A crystal is sought among 12 crystals that contain lanthanum whose formation energy lies within 0.100 eV/atom of -3.592 eV/atom. The candidates are calculated in turn with PBEsol, run in VASP. For all candidates the mean atomic mass is known in advance:

\begin{tabular}{lrr}
\hline
candidate & structure & mean atomic mass (u) \\
\hline
La2YCd3 & P-3m1 & 117 \\
La6MgIn & P4/mmm & 122 \\
La6MgInC2 & P4/mmm & 100 \\
LaSc2S4Br & P4/mmm & 55 \\
La4Hf3O12 & R-3 & 68 \\
La2Pd2Pb & P4/mbm & 140 \\
La4Pd3O10 & I4/mmm & 61 \\
LaY5Al2O12 & Cm & 41 \\
La2Ga8Co & P4/mmm & 81 \\
CsLaMoO5 & P4/nmm & 56 \\
LaCo3Ni2 & Cmmm & 72 \\
LaAlAsP & Pmm2 & 68 \\
\hline
\end{tabular}

Among crystals that contain lanthanum, earlier results show a common trend: the higher the mean atomic mass, the higher the formation energy, in most cases. This trend directs the search.

We start with LaSc2S4Br, which gives -1.885 eV/atom. This is too high, so a crystal with a lower mean atomic mass is taken next: LaY5Al2O12, with 41 u. It gives -3.532 eV/atom. This crystal is the one sought, and the search ends.